In this example we have 13 iodine-doped crystals and want to find one whose change in volume per atom is 2.7 %, within 0.1 %. The change in volume per atom is calculated for one candidate at a time, using PBE in GPAW 26.7.0. We can draw on earlier calculations here, since they give the distance to the site's neighbours of every candidate. The table that follows summarizes them.

```
candidate   crystal structure                                                            defect  mean distance to neighbours (Å)
Pd2Te2SeS                  Pm                                         I-doped, cell of 24 atoms                            2.795
K2Te             antifluorite                                         I-doped, cell of 24 atoms                            3.757
BaCd2TeC                 P3m1                                         I-doped, cell of 30 atoms                            3.465
Na4AgCl5                 Immm                                         I-doped, cell of 30 atoms                            3.060
Ca3TeC                  Pm-3m                                         I-doped, cell of 35 atoms                            3.638
SbAs2Te3                 P3m1                                         I-doped, cell of 36 atoms                            3.241
CdHgTeS                  Pmm2                                         I-doped, cell of 32 atoms                            3.153
MgZn5S6                  P3m1                                         I-doped, cell of 36 atoms                            2.862
ZnCdSe2                  P3m1                                         I-doped, cell of 36 atoms                            2.961
Cd6Te2SeS3               P3m1                                         I-doped, cell of 36 atoms                            3.075
Te2Se                      C2                                         I-doped, cell of 27 atoms                            3.225
ZnSe                    I-4m2  I-doped, −1% biaxial strain in the (001) plane, cell of 32 atoms                            2.829
TeS3                    Im-3m                                         I-doped, cell of 32 atoms                            2.964
```

We can let earlier results guide the search. Among iodine-doped crystals, those with a larger distance to the site's neighbours have mostly shown a smaller change in volume per atom.

We begin with I-doped Ca3TeC, whose change in volume per atom comes out as 0.5 %.

Since the result is too low, the next candidate should have a smaller distance to the site's neighbours. I-doped CdHgTeS, at 3.153 Å, gives 1.7 %.

To bring the value up toward the target, we pick a crystal with a smaller distance to the site's neighbours, namely I-doped ZnCdSe2 with 2.961 Å. It yields 2.7 %.

This crystal therefore meets the target of 2.7 % within the tolerance, and the search stops after three runs.